I look among 10 crystals of space group F-43m for one with a longitudinal speed of sound of 4.097 km/s, to within 0.100 km/s. Each candidate is calculated in turn with PET-OMat-S in UPET.

Known mean atomic mass of each candidate:

```
candidate,mean atomic mass (u)
BaSrVSbO6,49.36
MnGaPtOs,127.49
YMgInAu,106.25
LaCeCu4,88.87
GdMgIr4,158.41
LuInCuAu,137.58
ZrHfAlPt,122.94
TiNi4Mo,63.10
SrCaTaAlO6,43.16
LiTiFePt,76.43
```

I go by a trend from earlier results for crystals of space group F-43m: the ones with a higher mean atomic mass mostly have a lower longitudinal speed of sound.

The first crystal I calculate is YMgInAu, with a longitudinal speed of sound of 3.376 km/s. The result is too low. Next is LaCeCu4, with a mean atomic mass of 88.87 u, which is lower. It gives 3.443 km/s. That is below the target. I move to a lower mean atomic mass and take TiNi4Mo (63.10 u), which gives 6.141 km/s. Taking the last two results as a straight line, the target lies at a mean atomic mass near 82.62 u, so I calculate LiTiFePt (76.43 u) next: 4.018 km/s. It matches 4.097 km/s within the tolerance, so this is the crystal I wanted.